Our goal is a crystal with a work function of 4.310 eV, within 0.060 eV, chosen from 12 films that contain titanium. The calculations use PBEsol in VASP, and we run them for one candidate at a time.

The following table gives one value per candidate: its mean nearest-neighbour distance, as found in earlier calculations.

| candidate | crystal structure | film | mean nearest-neighbour distance (Å) |
|---|---|---|---|
| TiNiSi(110) | half-Heusler | 9.8 Å | 2.3280 |
| Ti5MoN6(100) | C2/m | 8.9 Å | 2.0431 |
| Ti2NCl(10-10) | P-3m1 | 10.5 Å | 2.1300 |
| ZrTiSi2(010) | P2_1/m | 7.4 Å | 2.4934 |
| HfTiCN(110) | P4/mmm | 4.4 Å | 2.1188 |
| ZrTiNiSi3(010) | Amm2 | 7.4 Å | 2.3990 |
| TiAl2(100) | Cmmm | 7.8 Å | 2.7326 |
| TiN(11-20) | WC type | 7.2 Å | 2.0157 |
| TiCo2MoSi2(010) | Pmc2_1 | 13.8 Å | 2.3438 |
| HfTiSi2(11-20) | R-3m | 3.8 Å | 2.5056 |
| TiNiO3(0001) | R-3 | 4.5 Å | 1.8148 |
| TiAl3(111) | – | 9 Å, Al at the surface | 2.7164 |

When we choose among the candidates, a pattern from earlier results helps. In films that contain titanium, those with a larger mean nearest-neighbour distance mostly also have a larger work function.

1. We begin the search with Ti2NCl(10-10). The result is 3.785 eV.
2. Too low. So the next pick has a larger mean nearest-neighbour distance. TiCo2MoSi2(010), with 2.3438 Å, gives 4.042 eV.
3. A straight line through the last two results puts the target at a mean nearest-neighbour distance of about 2.5668 Å. Of the candidates left, HfTiSi2(11-20) comes nearest, with 2.5056 Å, and it gives 4.494 eV.
4. The last two results define a straight line, and that line meets the target at a mean nearest-neighbour distance of about 2.4397 Å. Of the remaining candidates, ZrTiNiSi3(010), with 2.3990 Å, is the best match. It gives 4.343 eV.

This lies close enough to 4.310 eV, so the search ends with this crystal after four runs.